La2GeBr2 (single layer): the biaxial strain in its plane for a given electron affinity

Wanted is the biaxial strain in its plane at which the electron affinity of La2GeBr2 (single layer) comes to 4.17 eV, give or take 0.01 eV. The answer comes from calculations with PBEsol in Quantum ESPRESSO. Runs are possible only at 0, +0.8, +1.6 and +2.4 %.

The first run is at 0 % and gives 4.32 eV.

At the extreme setting of the first run, the value is too high. This leaves settings on one side only. The search moves to +0.8 %. It gives 4.27 eV.

Joined by a straight line, the last two runs reach the target at about +2.40 %. So the next run is at +2.4 %, the nearest setting available. It gives 4.17 eV.

This is within the tolerance. The search ends.